### The substitution energy of niobium-doped crystals that contain carbon: a search for a set value

The task is to find a crystal with a substitution energy of -1.150 eV, within 0.060 eV. There are 8 niobium-doped crystals that contain carbon to choose from. We calculate them one by one with SevenNet-0 in SevenNet 0.13.0.

Earlier calculations give the change in volume per atom of each candidate. The table below lists them.

```
candidate    crystal structure                                                              defect  change in volume (%)
TiTa2MoC2                 P3m1                                          Nb-doped, cell of 24 atoms                  0.67
TiSiC2                    P3m1                                          Nb-doped, cell of 32 atoms                  0.68
Zr2CN                     R-3m                                          Nb-doped, cell of 28 atoms                 -0.88
Ti3Al2Mo3C4               P3m1                                          Nb-doped, cell of 48 atoms                  0.23
VAlC2                     P3m1  Nb-doped, +2% biaxial strain in the (0001) plane, cell of 32 atoms                  1.13
SrScB4C4                  P4/m                                          Nb-doped, cell of 40 atoms                 -1.24
WSiC2                   P6_3mc                                          Nb-doped, cell of 32 atoms                  0.81
Hf2Ti2C3N                 R-3m                                          Nb-doped, cell of 32 atoms                  0.55
```

Earlier results for niobium-doped crystals that contain carbon show a pattern. Those with a larger change in volume per atom mostly have a lower substitution energy. We use this to choose the next candidate.

We begin with Nb-doped Zr2CN and obtain 1.003 eV.

Too high. We need a larger change in volume per atom, so we take Nb-doped WSiC2 (0.81 %). It gives -1.154 eV.

With this crystal the search is complete.